The question is at which share of As replaced by Ge the lattice parameter c of TlBAsP (R3m) reaches 19.67 Å, within 0.01 Å. I answered it with r2SCAN calculations in the unnamed code. Runs are restricted to the following settings: 0, 7.69, 14.29 and 25 %.

A first calculation at 0 % returns 19.41 Å.

The first result, taken at the outermost setting, was under the target. The search can only move one way from there, so 14.29 % followed, giving 19.55 Å.

A linear estimate from the last two points puts the target near 26.5 %. The closest setting that can be run is 25 %, and it gives 19.67 Å.

With this result inside the tolerance, the search is complete after three runs.